Which of these 14 crystals of space group R3m has a mean nearest-neighbour distance of 2.113 Å, within 0.030 Å? We calculate the mean nearest-neighbour distance with PET-OMat-S in UPET 0.3.1, one candidate at a time.

The mean atomic mass of all candidates is known beforehand and is given in the table.

```
candidate     mean atomic mass (u)
Hg2AsCl                      127.9
Y3Sc2Al2N7                    36.3
GaBP2                         35.6
Ti4Co7Si3Ge3                  53.3
CdSn4Te2S3                    93.9
Si4SnC5                       29.1
Hg2SeS                       128.1
GaBAs2                        57.6
AlGa4P3N2                     42.7
Al2Ga2InSb5                   91.7
Y2CoAgBi2                    127.1
GaInCuO4                      44.6
ZrTaNbVC4                     58.0
Sr3VMnO8                      38.2
```

Earlier results for crystals of space group R3m suggest a trend: a higher mean atomic mass usually comes with a larger mean nearest-neighbour distance. The choice of candidates follows this trend.

1. The first candidate is Y3Sc2Al2N7, and its mean nearest-neighbour distance comes out as 2.263 Å.
2. Since we are above the target, we move to a lower mean atomic mass. The candidate is Si4SnC5 (29.1 u), and it gives 1.910 Å.
3. Fitting a straight line through the last two points, we aim for a mean atomic mass of about 33.2 u. That leads us to GaBP2 (35.6 u), which gives 2.081 Å.

After three runs, the search ends without a match. The results so far, together with the rule that guided the search, place the wanted crystal at a mean atomic mass between 35.6 u and 36.3 u, but none of the untried candidates falls in that range. The closest result was that of GaBP2, at 2.081 Å.